Let me now determine at which share of Nb replaced by Ta the formation energy of Nb4As3P (C2) equals −0.63 eV/atom to within 0.01 eV/atom. I calculate it with PBE, running GPAW 26.7.0. Keep in mind that the only settings I am able to compute are 0, 25, 50, 75 and 100 %.

My first calculation is at 50 %. It gives −0.71 eV/atom. The result lies below the target, and a second run is needed to find the direction. At 75 % it comes out at −0.67 eV/atom. That moved in the right direction, though not far enough. The next run is at 100 %, further on, and gives −0.63 eV/atom. This is close enough to the target of −0.63 eV/atom, and the search ends after three runs.